The biaxial strain in the (0001) plane at which HfSe2 (CdI2 type) attains a prescribed in-plane stress

The aim is to find the biaxial strain in the (0001) plane at which the in-plane stress of HfSe2 (CdI2 type) reaches 1.007 GPa within 0.200 GPa. Each run uses optB88-vdW in CP2K 2026.2. Only the settings -1.6, -0.8, +0.8 and +1.6 % are available for calculation.

The first run, at -1.6 %, gives -2.515 GPa. The search has so far given a value that is too low. We used the fact that more stretching needs more tensile stress to choose the next setting. That setting is -0.8 %. The result is -1.221 GPa. From a straight line through the last two results, the target lies at about +0.58 %. The next run is at +0.8 % and gives 1.137 GPa. This is within the tolerance. The search is complete.

The following table gives every run described above, in the order of execution.

| strain (%) | in-plane stress (GPa) |
|---|---|
| -1.6 | -2.515 |
| -0.8 | -1.221 |
| 0.8 | 1.137 |